This entry records the search for the biaxial strain in the (001) plane at which the band gap of Mg2GeS2O2 (Cm) reaches 0.91 eV, within 0.01 eV. Each run is an LDA calculation performed in CP2K. The crystal structures had been relaxed with PBEsol before these calculations were performed. Calculations are available only at the following settings: -1.2, 0, +1.2 and +2.4 %.

The initial setting is +1.2 %, and the corresponding result is 0.89 eV.

As the result falls short of the target and the direction of change is not yet known, a further run follows at +2.4 %, giving 0.91 eV.

With this result inside the tolerance, the search is complete after two runs.